This search covers 11 films that contain gallium. The goal is an ionisation energy of 5.95 eV within 0.06 eV, and we calculate candidates one at a time using LDA in SIESTA. For the structures, we relied on a prior relaxation with PBEsol.

For each candidate, the band gap from earlier calculations is as follows.

| candidate | crystal structure | film | band gap (eV) |
|---|---|---|---|
| Ga2AsCl(100) | Pmn2_1 | 8.0 Å | 1.228 |
| Al2GaP3(100) | I-4m2 | 5.8 Å | 0.334 |
| GaN(10-10) | wurtzite | 11.0 Å | 1.722 |
| MgAlGaO4(11-20) | R3m | 4.7 Å | 2.746 |
| AlGa4InAs6(010) | Cm | 6.1 Å | 0.251 |
| Li3Al2GaO6(100) | C2/m | 13.0 Å | 2.432 |
| Al5GaN6(10-10) | P31m | 4.7 Å | 1.984 |
| LiGaGe(11-20) | P6_3mc | 4.2 Å | 0.209 |
| Cs2Ga2Br3Cl3(110) | Fmm2 | 15.0 Å | 0.941 |
| Al4GaSb2As3(11-20) | R3m | 8.3 Å | 0.848 |
| Ga2O3(100) | C2/m | 11.9 Å | 2.107 |

Among films that contain gallium, a larger band gap has mostly gone with a higher ionisation energy in earlier results. We use that to guide the choice.

1. We start with Cs2Ga2Br3Cl3(110), which gives an ionisation energy of 5.58 eV.
2. That is too low, so a crystal with a larger band gap is next: Ga2AsCl(100), whose band gap is 1.228 eV. It gives 5.38 eV.
3. The step to Ga2AsCl(100) went against expectations and away from the target. The band gap alone does not decide the outcome, and we continue from here. Since the value fell short of the target, the next candidate was GaN(10-10), with a larger band gap of 1.722 eV. Its result was 5.94 eV.

With that, the crystal we were after is found, after three runs.